# Search over biaxial strain in the (001) plane for a prescribed strain normal to the plane of ZnCdO2 (P-4m2)

Objective: find the biaxial strain in the (001) plane at which the strain normal to the plane of ZnCdO2 (P-4m2) reaches 3.54 % within 0.40 %. Each run is a PBEsol calculation in VASP. Runs are available only at the following settings: -2.4, -1.2, +1.2 and +2.4 %.

Run 1, at -1.2 %: 1.84 %.

As a crystal that is stretched in a plane usually gets thinner across it, a value that is too low indicates on which side to continue. The next run uses -2.4 % and yields 3.61 %. This meets the target within the tolerance, which concludes the search.